**Target uniaxial stress for Zr3HfO8 (P1): search over the strain along [001] under uniaxial stress**

The question is at which strain along [001] under uniaxial stress the uniaxial stress of Zr3HfO8 (P1) reaches -5.11 GPa, within 0.60 GPa. It is answered by PBE calculations in VASP. Runs may be carried out at -3, -1.5, +1.5 and +3 %, and at no other settings.

A first run at -1.5 % gives -2.84 GPa. It is known that more stretching needs more tensile stress. With the current value too high, the search was therefore moved to -3 %, which gave -5.37 GPa. Since the tolerance is satisfied, the search stops at this point, after two runs. Interpolation between the runs places exactly -5.11 GPa at about -2.85 %.